The question to be answered is at which biaxial strain in the (001) plane the band gap of Hf3PbO8 (Immm) reaches 2.12 eV, within 0.03 eV. It is answered by calculations with r2SCAN in the unnamed plane-wave code. The settings at which a calculation may be performed are restricted to -3, -2, -1 and 0 %.

A starting value of 1.94 eV is obtained at 0 %.

A result that is too low was obtained at the extreme setting used first. Hence only the settings on the remaining side need be considered. With -2 %, the value 2.31 eV is found.

If the last two points are joined by a straight line, the target is met at roughly -1.0 %. At -1 %, the nearest setting that can be used, the result is 2.12 eV.

The required value, 2.12 eV, is reproduced within the tolerance, and the search is concluded.